Our aim was to identify, among 11 crystals of space group P3m1 that contain sulfur, a crystal with a minimum direct gap of 1.87 eV to within 0.05 eV. Each candidate's minimum direct gap was calculated in turn with SCAN in GPAW. Before these calculations, the crystal structures had been relaxed with PBE. For each candidate we already had the mean atomic mass, as shown in the following table.

```
candidate,mean atomic mass (u)
CaZn2HgS4,62
Mg3HgSeS3,56
MgZn2HgS4,60
Cd3HgSe2S2,95
Be3HgSeS3,50
ZnCdSeS,72
Zn2BeHgS4,59
MgZn3Se2S2,55
Mg3CdSe2S2,51
BeCdSeS,58
Zn2CdHgS4,72
```

For crystals of space group P3m1 that contain sulfur, previous results indicate that the minimum direct gap tends to be smaller where the mean atomic mass is higher, and the choice of the next candidate followed this trend.

Our starting point was Zn2CdHgS4, for which the calculation gave 0.96 eV. Since the value lay below the target, the next candidate was Mg3CdSe2S2, which has a lower mean atomic mass of 51 u, and its calculation returned 2.54 eV. A straight line through the last two results puts the target at a mean atomic mass of about 60 u. Of the remaining candidates, MgZn2HgS4 comes nearest with 60 u, and it gave 1.31 eV. A linear estimate from the latest two points places the target at a mean atomic mass of about 56 u, and Mg3HgSeS3, whose mean atomic mass of 56 u is closest among those left, gave 1.55 eV. This is too low, so we turned next to a crystal with a lower mean atomic mass, namely MgZn3Se2S2, whose mean atomic mass is 55 u. It gave 2.09 eV. Taken together, the results so far and the rule that guided the search place the wanted crystal at a mean atomic mass between 55 u and 56 u, yet none of the untried candidates falls in that range, so the search ends here without a match. The closest result was that of MgZn3Se2S2, at 2.09 eV.